The biaxial strain in the (010) plane is sought at which the minimum direct gap of ZrSnPb2O6 (Pmm2) comes to 2.05 eV (tolerance 0.02 eV). Method: PBEsol in GPAW. Only the settings 0, +1.2, +2.4 and +3.6 % are available for runs.

Start at +1.2 %, which gives 2.23 eV. This is too high. To find the direction, a second run at +3.6 % gives 2.05 eV. This lies within the tolerance. Done after two runs.